# Crystals that contain aluminium screened for a target effective hole mass

We look for a crystal with an effective hole mass of 0.08 mₑ, within 0.02 mₑ, among 10 crystals that contain aluminium. Candidates are calculated one at a time with LDA, using SIESTA.

The table below lists the band gap of every candidate, taken from earlier calculations.

```
candidate	band gap (eV)
AlGaSbP (Pm)	0.4
AlGaSe3 (Cm)	0.6
Al2GaInS6 (P-3m1)	0.7
Al4GaP5 (Imm2)	1.4
AlGa2Sb2As (P3m1)	0.3
Al4GaN5 (R3m)	2.9
Al5Ga2Sb2As5 (R3m)	0.3
TaAlPb2O6 (P4/mmm)	1.3
Al2Ga5InS8 (P3m1)	1.1
AlIn2N3 (I-4m2)	0.7
```

Earlier results for crystals that contain aluminium show that those with a larger band gap mostly have a larger effective hole mass. This guides the choice of candidates.

1. A first calculation for AlGaSbP gives an effective hole mass of 0.15 mₑ.
2. This is too high, so the next candidate has a smaller band gap: AlGa2Sb2As, whose band gap is 0.3 eV. It gives 0.08 mₑ.

With this result, the search for a crystal near 0.08 mₑ is complete.